We search for the biaxial strain in the (0001) plane that brings the strain normal to the plane of ZrHfTi2Nb2N6 (P3m1) to 2.9 %, allowing 0.3 %, using MACE-MPA-0 in MACE. We can run the calculation at -2.4, -1.2, +1.2 and +2.4 %, but not at any other setting.

Starting from +1.2 %, the calculation returns -1.3 %. The value so far is too low. Since a crystal that is stretched in a plane usually gets thinner across it, the next run moves to -1.2 %. It gives 1.4 %.

Drawing a straight line through the last two points gives about -2.5 %. The nearest setting we can use, -2.4 %, yields 2.8 %. This is within the tolerance, so the search stops here.